### A worked search: matching a target Fermi velocity among crystals that contain lithium

We want to find, among 10 crystals that contain lithium, a crystal with a Fermi velocity of 8.379 ×10⁵ m/s, allowing 0.300 ×10⁵ m/s either way. The Fermi velocity is calculated for one candidate after another with PBE in CP2K. The structures used here were relaxed beforehand with PBEsol, another method.

Before starting, it helps to list what we already know: the mean atomic mass of every candidate.

| candidate | structure | mean atomic mass (u) |
|---|---|---|
| LiCd | Fd-3m | 59.67 |
| LiAg2Sn | Heusler | 85.35 |
| LiTi2 | I4/mmm | 34.22 |
| Li2GaIr | F-43m | 68.96 |
| LiAl | Fd-3m | 16.96 |
| LiTiS2 | P-3m1 | 29.73 |
| Li2PdSb | F-43m | 60.52 |
| Li2GaRh | F-43m | 46.63 |
| Li3Au | Fm-3m | 54.45 |
| Li2CdAg | F-43m | 58.54 |

Earlier results tell us something helpful about crystals that contain lithium: those with a higher mean atomic mass mostly have a higher Fermi velocity. We let this guide the search.

To begin, we take LiAl, which gives 5.521 ×10⁵ m/s.

We are below the target, so we go to LiTiS2, whose mean atomic mass of 29.73 u is higher. This gives 3.822 ×10⁵ m/s.

With LiTiS2, the search moved away from the target despite the rule of thumb. The mean atomic mass does not decide everything, and we continue. To bring the value up toward the target, we try Li2PdSb, with a higher mean atomic mass of 60.52 u. The result is 8.151 ×10⁵ m/s.

We are now close enough to the target of 8.379 ×10⁵ m/s, and this crystal is the one we wanted.